This search looks for the pressure that brings the density of Si5Ge6Pb (P3m1) to 4.85 g/cm³, with a tolerance of 0.01 g/cm³, using PBEsol calculations run in the unnamed plane-wave code. The available settings for this search are 0, 0.5, 1 and 1.5 GPa, so the answer has to be taken from these alone.

At 0 GPa, the starting point, the result is 4.78 g/cm³. With the value too low, the choice of the next setting follows from the fact that pressure raises the density. Accordingly, 1 GPa is tried next, and it yields 4.85 g/cm³. This lies within the tolerance, which completes the search.